## Finding the share of Sc replaced by Ga that gives Sc2GeO5 (C2/c) a desired band gap

We want to find the share of Sc replaced by Ga at which Sc2GeO5 (C2/c) has a band gap of 3.636 eV, to within 0.080 eV, using PBEsol calculations in GPAW 26.7.0. Before these calculations, all structures were relaxed with r2SCAN. Calculations are available only at the following settings: 0, 33.3, 41.7, 91.7 and 100 %.

At 91.7 %, the first run gives 2.698 eV.

The value is below the target, but a single run does not show the direction, so we try 33.3 % next and obtain 3.581 eV. Since this agrees with 3.636 eV within the tolerance, the search is complete after two runs.